At which strain along [0001] under uniaxial stress does the volume per atom of ZrN (NiAs type) come to 11.833 Å³, within 0.005 Å³? This is determined with AM05 in VASP. Calculations are available only at -0.5, 0, +0.5 and +1 %.

The first run, at 0 %, gives 11.764 Å³.
+0.5 % is chosen next because the value is too low and stretching a crystal usually gives it more volume. It gives 11.796 Å³.
From a straight line through the last two results, the target lies at about +1.08 %. We run at +1 %, the nearest setting available, and obtain 11.831 Å³.
This lies within tolerance, so the search stops after three runs.